# Search over pressure for the wanted product of resistivity and mean free path of NbAl3 (I4/mmm)

This part of the work searches over pressure for NbAl3 (I4/mmm) until its product of resistivity and mean free path matches 72.719 ×10⁻¹⁶ Ω m² to within 0.200 ×10⁻¹⁶ Ω m², using PBE calculations in GPAW 26.7.0. The available settings are 0, 1.5, 3 and 6 GPa, and nothing in between can be run.

Starting from 1.5 GPa, we get 72.147 ×10⁻¹⁶ Ω m². This falls short of the target, and a single run gives no direction, so we added a run at 3 GPa. The result is 73.384 ×10⁻¹⁶ Ω m². We have run out of settings to try. 1.5 GPa and 3 GPa sit next to each other and their results straddle 72.719 ×10⁻¹⁶ Ω m², but neither is close enough. The better of the two is 1.5 GPa, giving 72.147 ×10⁻¹⁶ Ω m². A linear estimate places the target near 2.2 GPa.